Finding the thickness of a film with (010) faces that gives WMoSi4 (Cmmm) its desired density of states near the Fermi level

At which thickness of a film with (010) faces does the density of states near the Fermi level of WMoSi4 (Cmmm) reach 0.410 states/eV per atom, within 0.030 states/eV per atom? Calculations with PBE in Quantum ESPRESSO are used to answer this question. Within this study, a crystal can be computed at 3.9, 7.9, 11.8 and 15.7 Å only.

Starting at 7.9 Å gives a value of 0.490 states/eV per atom. Because the value is above the target and its trend is not yet known, the next run is placed at 3.9 Å. It gives 1.127 states/eV per atom. The change was in the wrong direction, and the next calculation is placed on the other side, at 11.8 Å. The result is 0.417 states/eV per atom. This meets the target within the tolerance, and three runs were needed in all.